**Which pressure brings HfCo2Si2 (I4/mmm) to the target density?**

Using PBE in GPAW, we look for the pressure at which HfCo2Si2 (I4/mmm) has a density of 8.7 g/cm³, give or take 0.1 g/cm³. Calculations are only available at the following settings: 0, 4, 8, 12 and 16 GPa.

The starting point is 16 GPa, with a result of 9.3 g/cm³. The value so far is too high. Since pressure raises the density, the next setting to try is 8 GPa, which gave 9.0 g/cm³.

A straight line through the last two runs reaches the target at about 0.0 GPa. The nearest available setting is 0 GPa, which gives 8.7 g/cm³. With that, the result is within the tolerance and the search is done.